### The bulk modulus of crystals that contain germanium: a search for a set value

Which of 12 crystals that contain germanium has a bulk modulus of 84.39 GPa, within 6.00 GPa? We calculate the bulk modulus for one candidate at a time, with PBEsol in VASP 6.6.1.

We already have the mean nearest-neighbour distance for all candidates from earlier calculations. They are listed below.

\begin{tabular}{lrr}
\hline
candidate & structure & mean nearest-neighbour distance (Å) \\
\hline
LaPd2Ge2 & I4/mmm & 2.666 \\
SiGe & R-3m & 2.372 \\
SrPd2Ge2 & I4/mmm & 2.677 \\
ZrGe2SnO8 & Cmmm & 1.934 \\
Ba3GeS4 & Pm-3m & 3.096 \\
Si4GeSn & Pmma & 2.413 \\
Si3Ge3N8 & C2 & 1.763 \\
GePb2Se3 & P-3m1 & 2.930 \\
Ge3Pb & P-4m2 & 2.555 \\
Mg4GeSnO8 & P2/m & 1.983 \\
Si2GeC3 & P3m1 & 1.896 \\
CaGe2 & P6\_3mc & 2.679 \\
\hline
\end{tabular}

The mean nearest-neighbour distance helps us here. In earlier results for crystals that contain germanium, crystals with a larger mean nearest-neighbour distance mostly had a lower bulk modulus.

1. We start with Ge3Pb. The result is 52.08 GPa.
2. Too low. We need a smaller mean nearest-neighbour distance, so we take SiGe (2.372 Å). It gives 81.05 GPa.

This crystal meets the target of 84.39 GPa. The search ends after two runs.